Searching among crystals of four elements for a chosen formation energy

This search covers 10 crystals of four elements. The aim is a formation energy of -1.007 eV/atom, within 0.050 eV/atom, calculated with PET-OMAD-S in UPET, one crystal after another. The table lists the volume per atom of every candidate, taken from earlier calculations.

```
candidate,structure,volume per atom (Å³)
GaIn3SbN3,Pm,18.8
Y3Al2BN6,P3m1,13.4
V3Al2WC2,P3m1,12.1
Si5Ge5SnC,Cm,20.1
Bi2Sb2P3I3,Cm,30.4
SrMgCuSb2,P3m1,26.7
In3BAs2P2,R3m,23.1
YSc4In2N7,R3m,12.0
Al2Ga2As3N,P-4m2,18.8
LiMgCdPd,F-43m,16.5
```

For crystals of four elements, earlier results link a larger volume per atom to a higher formation energy in most cases. That guides which candidate comes next.

We start with SrMgCuSb2 and get -0.463 eV/atom. The result lies above the target. Next is Si5Ge5SnC, whose volume per atom is smaller (20.1 Å³), and it yields 0.108 eV/atom. This does not fit the rule of thumb: Si5Ge5SnC lands further from the target. Other things besides the volume per atom matter, so we keep searching. We need a lower value and turn to YSc4In2N7, with a smaller volume per atom of 12.0 Å³. It returns -1.387 eV/atom. From the last two results, a straight line places the target at a volume per atom of about 14.1 Å³. Y3Al2BN6, with 13.4 Å³, lies closest and yields -1.031 eV/atom. Y3Al2BN6 meets the target with -1.031 eV/atom. The search ends after four runs.